Selecting from crystals that contain zirconium by their effective hole mass

Using LDA in SIESTA, we calculate the effective hole mass of 9 crystals that contain zirconium one at a time until one comes to 0.533 mₑ, within 0.040 mₑ. The calculations start from structures that had already been relaxed with PBE+D3(BJ).

For each candidate, the band gap is available from previous calculations and is listed below.

| candidate | structure | band gap (eV) |
|---|---|---|
| ZrHfSeS5 | Pm | 0.550 |
| ZrHfGe2O8 | Pmm2 | 0.889 |
| ZrGe2SnO8 | Pmm2 | 0.678 |
| ZrPtS4 | P2/m | 0.460 |
| ZrTiSeS5 | Pm | 0.405 |
| ZrHfSeS3 | P3m1 | 0.380 |
| ZrSn2Se5S | P3m1 | 0.302 |
| ZrHfI2N2 | R3m | 0.600 |
| ZrHf2S6 | C2/m | 0.620 |

Earlier results for crystals that contain zirconium show that those with a larger band gap mostly have a larger effective hole mass, and we use this to guide the choice.

1. ZrHfGe2O8 goes first, with an effective hole mass of 1.558 mₑ.
2. The result is above the target, so we pick a crystal with a smaller band gap. ZrPtS4, at 0.460 eV, gives 0.509 mₑ.

Its value matches the target of 0.533 mₑ within the tolerance, so this is the crystal the search was meant to find.